This section follows a search for the biaxial strain in the (0001) plane that brings the density of ZrHfS4 (P-3m1) to 4.80 g/cm³, with a tolerance of 0.02 g/cm³, based on PET-MAD-S 1.6+D3(BJ) runs in UPET 0.3.1. Runs are available at -2.4, -1.2, 0, +1.2 and +2.4 % and at no other settings, which means the setting in question can only be one of these.

The search begins at 0 %, where the result is 4.89 g/cm³.

It is known that stretching a crystal usually lowers its density. With the current value too high, this pointed the search toward +1.2 %, and the run there gave 4.80 g/cm³. This lies within the tolerance, so the search ends here after two runs.